This search covers 11 crystals that contain vanadium, and the aim is an effective electron mass of 1.60 mₑ within 0.08 mₑ. Candidates are calculated one by one with PBEsol in CP2K 2026.2. Earlier calculations give the band gap of each candidate, as listed below.

| candidate | structure | band gap (eV) |
|---|---|---|
| Mg2VBO6 | R3 | 2.951 |
| Ta3VN4O4 | Cm | 1.371 |
| Ba2VGaO6 | Fm-3m | 1.490 |
| VCoSi | half-Heusler | 0.541 |
| BaSrVGaO6 | F-43m | 1.465 |
| V2BiSbO8 | P422 | 0.944 |
| TaVP2O10 | Amm2 | 1.867 |
| VCoSn | half-Heusler | 0.619 |
| VSbO4 | P4/nbm | 0.494 |
| LuVO4 | I4_1/amd | 2.877 |
| NbVO5 | Pmn2_1 | 1.631 |

Earlier results for crystals that contain vanadium show that those with a larger band gap mostly have a larger effective electron mass, and this guides the choice.

For Mg2VBO6, the first candidate, the effective electron mass comes out as 2.62 mₑ. With the result too high, TaVP2O10 is chosen for its smaller band gap of 1.867 eV. It yields 2.34 mₑ. Too high. Next comes V2BiSbO8, whose band gap is smaller, at 0.944 eV, and its result is 0.81 mₑ. Linear estimation from the last two results suggests a band gap of about 1.421 eV. With 1.465 eV, BaSrVGaO6 is the nearest candidate left. It yields 1.61 mₑ. This crystal is the one the search was looking for, found after four runs.